Calculations with CHGNet 0.3.0 in the chgnet package are used to find the pressure that brings the volume per atom of LiZr2Hf (Pmm2) to 20.82 Å³, within 0.06 Å³. Calculations can be done at 0, 1.5, 3 and 4.5 GPa and at no other setting.

Starting at 0 GPa, the result is 21.69 Å³. It is known that pressure lowers the volume per atom. With the current value too high, the search continues at 1.5 GPa, which yields 21.25 Å³. The last two runs, joined by a straight line, point to about 3.0 GPa. At 3 GPa, the nearest setting available, the result is 20.85 Å³. This agrees with 20.82 Å³ to within the tolerance, and the search is complete.